Using the unnamed code with r2SCAN, I went through 11 crystals of space group Pm-3m that contain carbon one at a time to find one with a bulk modulus of 167 GPa, within 9 GPa. For each candidate, the volume per atom from earlier calculations is as follows.

| candidate | volume per atom (Å³) |
|---|---|
| Ti3CdC | 15.1 |
| TaW3C4 | 10.6 |
| Sc3InC | 18.7 |
| NbV3C4 | 9.6 |
| Ti3NbC4 | 10.4 |
| Ti3AlC | 14.5 |
| Nb4CN3 | 10.9 |
| Mg3InC | 17.8 |
| ZrHf3C4 | 12.6 |
| Ti4C3N | 9.9 |
| Ti4Fe8SnC3 | 10.6 |

Among crystals of space group Pm-3m that contain carbon, a larger volume per atom has mostly gone with a lower bulk modulus in earlier results, so the search uses that as a guide. First candidate: Ti4Fe8SnC3. Its bulk modulus comes out at 242 GPa. Too high. Going to a larger volume per atom, I picked ZrHf3C4 (12.6 Å³), which gives 242 GPa. The result is above the target, so the next candidate should have a larger volume per atom. Ti3CdC has 15.1 Å³ and comes out at 155 GPa. A linear estimate from the two most recent results suggests a volume per atom of approximately 14.8 Å³. The nearest remaining candidate is Ti3AlC, with 14.5 Å³, which yields 163 GPa. This crystal fits the target of 167 GPa. The search ends here.